# A search over biaxial strain in the (0001) plane for a chosen density of GaCuS2 (P3m1)

This search concerned the biaxial strain in the (0001) plane needed for GaCuS2 (P3m1) to reach a density of 4.21 g/cm³, within 0.02 g/cm³. The density was calculated with PBE, using GPAW 26.7.0. The calculations were restricted to the settings -4.5, -3, -1.5 and 0 %, and no other values were accessible.

The first run, at 0 %, gave 4.15 g/cm³. The value so far was too low. Since stretching a crystal usually lowers its density, the next run used -1.5 %, which gave 4.25 g/cm³. For -1.5 % and 0 %, two neighbouring settings, the results enclosed the target of 4.21 g/cm³ without either coming within the tolerance. I therefore recorded -1.5 % as the closest, with 4.25 g/cm³. Along a straight line between the two results, the target was reached at about -0.9 %.